The aim of this search is the biaxial strain in the (0001) plane that brings the in-plane stress of Li2BiSbO6 (R3) to -4.642 GPa within 0.400 GPa. All runs use PET-OMAD-S in UPET. I can only run calculations at the following settings: -1.6, -0.8, +0.8 and +1.6 %.

At +0.8 % I get 2.048 GPa. The value so far was too high. Since more stretching needs more tensile stress, I moved to -0.8 %, on the side this points to, and obtained -2.148 GPa. Fitting a line to the last two runs puts the target at about -1.75 %, so I went to -1.6 % as the nearest setting. It gives -4.401 GPa. With that, the target of -4.642 GPa is met within the tolerance, after three runs in total.